Goal: among 12 films with (11-20) faces that contain ruthenium, find one whose surface energy is 3.160 J/m² within 0.070 J/m². Method: MACE-MPA-0 calculations in MACE 0.3.16, one candidate after another.

From earlier calculations, the mean nearest-neighbour distance of every candidate is already known:

| candidate | crystal structure | film | mean nearest-neighbour distance (Å) |
|---|---|---|---|
| NiRuSi4(11-20) | R-3m | 3.9 Å | 2.3401 |
| RuBiO3(11-20) | R3c | 8.7 Å | 2.0691 |
| RhRu(11-20) | R-3m | 4.0 Å | 2.5752 |
| CoNiRu(11-20) | P3m1 | 6.4 Å | 2.4415 |
| PdRuSi4(11-20) | R-3m | 6.1 Å | 2.4340 |
| Al4CuRu(11-20) | R-3m | 8.2 Å | 2.4815 |
| IrRu(11-20) | WC type | 8.2 Å | 2.6271 |
| BaRu2O6(11-20) | P-31m | 5.3 Å | 1.9259 |
| TaRu(11-20) | R-3m | 7.3 Å | 2.6235 |
| NiRu(11-20) | R-3m | 3.9 Å | 2.4573 |
| NiRu2(11-20) | P-3m1 | 3.9 Å | 2.4863 |
| ZrRuN2(11-20) | R-3m | 4.9 Å | 2.1135 |

To decide which candidate to try, we use what is known about films with (11-20) faces that contain ruthenium. Earlier results show that those with a larger mean nearest-neighbour distance mostly have a higher surface energy.

1. The first calculation is for TaRu(11-20) and gives 2.278 J/m².
2. Too low. Following the rule of thumb, we pick IrRu(11-20), with a larger mean nearest-neighbour distance of 2.6271 Å. The result is 3.123 J/m².

No further crystals need to be checked, because this result is within the tolerance. This crystal is the one that was looked for.